# The biaxial strain in the (001) plane at which CuRh2Se4 (spinel) reaches a target density

We look for the biaxial strain in the (001) plane that brings the density of CuRh2Se4 (spinel) to 7.33 g/cm³ within 0.01 g/cm³, using PBEsol in VASP. The set of possible settings consists of -1.6, -0.8, 0, +0.8 and +1.6 % and nothing in between.

The first run, at +1.6 %, gives 7.17 g/cm³. The current result is too low. We use the fact that stretching a crystal usually lowers its density and choose +0.8 % as the next setting. This run gives 7.22 g/cm³.

The linear estimate from the last two runs points to about -0.96 %. We run at -0.8 %, the closest available setting, and obtain 7.32 g/cm³. That is close enough to the target 7.33 g/cm³, and the search ends. It takes three runs in total.